Finding a crystal with a wanted minimum direct gap among films that contain tellurium

This search goes through 12 films that contain tellurium looking for a minimum direct gap of 1.46 eV within 0.08 eV. The minimum direct gap of each candidate comes from a separate PBEsol calculation in VASP. From earlier calculations, the mean nearest-neighbour distance of every candidate is already known:

```
candidate,crystal structure,film,mean nearest-neighbour distance (Å)
MgCd2Te2Se(11-20),P3m1,4.5 Å,2.635
CdHg2Te3(010),Imm2,13.8 Å,2.780
Cd4TeSeS2(010),Cm,8.6 Å,2.535
Mg4TeSe3(010),Cm,6.5 Å,2.548
Zn5TeSeS3(010),Imm2,7.9 Å,2.334
CdSnTeSe(11-20),R3m,6.4 Å,2.723
ZnHg4Te5(11-20),R3m,9.1 Å,2.716
Pb5Te4Se(11-20),R-3m,9.0 Å,2.988
Cd2Pb3Te2S3(11-20),R3m,8.4 Å,2.692
Zn3Te2S(11-20),P3m1,4.1 Å,2.405
Bi2Sb2Te3Se3(010),C2/m,4.2 Å,2.686
Sn3Te2Se(10-10),P-3m1,7.6 Å,2.878
```

The search draws on a trend seen in earlier results for films that contain tellurium: a larger mean nearest-neighbour distance mostly comes with a smaller minimum direct gap.

1. First up is Pb5Te4Se(11-20). The calculation gives a minimum direct gap of 0.91 eV.
2. We need to go up, so we try Sn3Te2Se(10-10), whose mean nearest-neighbour distance of 2.878 Å is smaller. The calculation gives 0.55 eV.
3. For Sn3Te2Se(10-10), the value went the wrong way despite the rule of thumb. The mean nearest-neighbour distance does not tell the whole story. Since we fell short, the next choice is MgCd2Te2Se(11-20), with a smaller mean nearest-neighbour distance of 2.635 Å. Its result is 2.29 eV.
4. Going by a straight line through the last two points, the target should sit at a mean nearest-neighbour distance of about 2.751 Å. The best match still available is CdSnTeSe(11-20), with 2.723 Å. Its result is 1.47 eV.

That matches 1.46 eV within the tolerance, so this crystal is the one, found after four runs.